### The formation energy of crystals that contain potassium and the search for a set value

We have 10 crystals that contain potassium. We want one whose formation energy is −1.1674 eV/atom, give or take 0.1000 eV/atom. The formation energy comes from PBEsol calculations in CP2K 2026.2, one crystal after another.

Earlier calculations give the volume per atom of each candidate:

```
candidate	structure	volume per atom (Å³)
RbK3Se2	P6/mmm	40.20
KBaHfNbO6	F-43m	13.64
KZr2AlO6	Amm2	18.22
K2TaNbO6	Amm2	12.69
K4CdAs2	R-3m	38.35
KH2Br2ClO	Pc	22.27
KLiTa2O6	R32	11.88
KHf2AlO6	Amm2	17.56
RbK2TaO8	I-4	15.60
KSbP2	Fd-3m	47.84
```

Earlier results for crystals that contain potassium show that a larger volume per atom mostly goes with a higher formation energy. This guides the choice. For RbK3Se2, the first candidate, the formation energy is −0.7926 eV/atom. Since the result is too high, we choose a crystal with a smaller volume per atom. This is K4CdAs2, at 38.35 Å³. Its result is −0.3861 eV/atom. This is further from the target, not closer. So volume per atom does not explain everything. The search continues after K4CdAs2. Since the result is too high, we choose a crystal with a smaller volume per atom. This is KH2Br2ClO, at 22.27 Å³. Its result is −1.1024 eV/atom. The result is within the tolerance of the target. We have found the crystal.